Which of 10 tin-doped crystals that contain oxygen has a change in volume per atom of 4.9 %, within 0.2 %? We calculate the change in volume per atom for one candidate at a time, using PET-OMat-S in UPET.

For each candidate, the distance to the site's neighbours is already known from earlier calculations. The table shows these values.

| candidate | crystal structure | defect | mean distance to neighbours (Å) |
|---|---|---|---|
| Al3In2CuO8 | Cm | Sn-doped, cell of 28 atoms | 2.1413 |
| SiO2 | P4_32_12 | Sn-doped, cell of 24 atoms | 1.9440 |
| YAlO3 | Pnma | Sn-doped, cell of 40 atoms | 2.0558 |
| LaScAl2O6 | Imm2 | Sn-doped, cell of 40 atoms | 2.0553 |
| ScInO3 | P6_3/mmc | Sn-doped, cell of 30 atoms | 2.1863 |
| ScGaO3 | R3c | Sn-doped, cell of 40 atoms | 2.1028 |
| Ni2SiO4 | spinel | Sn-doped, cell of 28 atoms | 1.9710 |
| Ba2NbFeO6 | Fm-3m | Sn-doped, cell of 40 atoms | 2.1009 |
| InGaZnO4 | R3m | Sn-doped, cell of 28 atoms | 2.0598 |
| HfSiO4 | I4_1/amd | Sn-doped, cell of 36 atoms | 2.2173 |

Earlier results for tin-doped crystals that contain oxygen show a trend. Those with a larger distance to the site's neighbours mostly have a smaller change in volume per atom. I used this to choose the next candidate. For Sn-doped HfSiO4, the first candidate, we get 0.1 %. That value is too low. We move to a smaller distance to the site's neighbours and take Sn-doped Ni2SiO4, whose distance to the site's neighbours is 1.9710 Å. The result is 5.0 %. That matches the target of 4.9 % within the tolerance. The search ends with this crystal.